We ask at which strain along [010] under uniaxial stress the volume per atom of V2SeS (C2/m) reaches 13.865 Å³, within 0.008 Å³, and answer this with PBEsol calculations in VASP. No settings other than -2.25, -1.5, -0.75 and 0 % were considered in the runs.

We begin at -0.75 %, where the calculation yields 13.969 Å³.

The current value is too high, and the physics offers a clear guide here: stretching a crystal usually gives it more volume. Following this, the search turns to -1.5 %, where the value is 13.915 Å³.

A linear estimate from the last two results places the target near -2.19 %. We therefore run at -2.25 %, the closest available setting, and obtain 13.864 Å³.

The value falls within the tolerance, and the search stops here, having used three runs.